At which thickness of a film with (10-10) faces does the density of states near the Fermi level of Ti2Ga (P6_3/mmc) reach 1.606 states/eV per atom, to within 0.030 states/eV per atom? Calculations with PBEsol in GPAW 26.7.0 are used to find out. Runs are possible at 3.9, 7.8, 11.6 and 15.5 Å and at no other settings.

At 3.9 Å, the starting point, the result is 2.088 states/eV per atom.

With the first setting already at the limit of the range and its result too high, every remaining candidate lies on one side. Next in line is 7.8 Å, with a result of 1.619 states/eV per atom. Since this is close enough to 1.606 states/eV per atom, the search ends at this point.